**Setting the strain along [010] under uniaxial stress to reach a target density in TiTaSiGe (Pmm2)**

The aim was a density of 8.854 g/cm³ for TiTaSiGe (Pmm2), within 0.005 g/cm³, by varying the strain along [010] under uniaxial stress. Calculations used PBEsol in VASP. Only -2, -1, 0, +1 and +2 % are available as settings for the runs.

A first calculation at 0 % yields 8.830 g/cm³. It is known that stretching a crystal usually lowers its density. The result so far was too low, so the next setting was -2 %. This gave 8.882 g/cm³. From a straight line through the last two results, the target lies at about -0.9 %. At -1 %, the closest setting, the value is 8.857 g/cm³. The search ends at -1 %, which gives 8.857 g/cm³. This took three runs.